Using the unnamed code with PBEsol, runs at several settings were made to find the biaxial strain in the (0001) plane at which the density of Ta4AlC3 (P6_3/mmc) is 13.24 g/cm³, within 0.04 g/cm³. Only the settings -2.4, -1.2, 0, +1.2 and +2.4 % were available for the runs.

The search begins at 0 %, where the result is 12.96 g/cm³. Physics gives a clear hint here: stretching a crystal usually lowers its density. With the value too low, the next setting to try was −1.2 %, and it produced 13.15 g/cm³. Since the last change moved the value the right way but not far enough, I went further to −2.4 %, where the result is 13.35 g/cm³. Neither −2.4 % nor −1.2 % meets the tolerance, although the target of 13.24 g/cm³ lies between their results and the two settings are neighbours. The closest result is 13.15 g/cm³, from −1.2 %. Drawing a straight line between both results gives about −1.7 % for the target.

For reference, every run from this search is collected in the following table, in the order they were made.

```
strain (%)	density (g/cm³)
0	12.96
-1.2	13.15
-2.4	13.35
```